# Searching films that contain nitrogen for a crystal with a given ionisation energy

We search 8 films that contain nitrogen for one with an ionisation energy of 5.503 eV, within 0.090 eV, and calculate the ionisation energy with HSE06 in VASP 6.6.1 for one candidate at a time. The crystal structures come from an earlier relaxation with r2SCAN. Earlier calculations provide the band gap of each candidate, listed below.

```
candidate         crystal structure    film  band gap (eV)
InN(10-10)                 wurtzite   6.1 Å            1.3
YCN(010)                       C2/m   3.7 Å            0.7
Al3InN4(010)                     Cm   8.0 Å            2.7
P3N5(100)                      Imm2   3.9 Å            0.5
YScN2(100)                   P4/nmm   8.4 Å            0.8
YSc4N5(100)                    I4/m  14.4 Å            1.2
Al2In2P3N(11-20)               P3m1   9.6 Å            1.6
YN(110)                   rock salt  10.3 Å            1.5
```

Among films that contain nitrogen, a larger band gap mostly goes with a higher ionisation energy, according to earlier results. The search uses this to pick candidates.

The first candidate is YN(110), and its ionisation energy comes out at 3.432 eV.

Too low. We therefore turn to Al3InN4(010), whose band gap is larger at 2.7 eV, and obtain 6.089 eV.

The last value lies above the target, so the next candidate needs a smaller band gap. We choose Al2In2P3N(11-20) (1.6 eV), which gives 5.673 eV.

The search ends without a match. The results so far and the rule that guides the search place the wanted crystal at a band gap between 1.5 eV and 1.6 eV, but none of the untried candidates falls in that range. The closest result is that of Al2In2P3N(11-20), at 5.673 eV.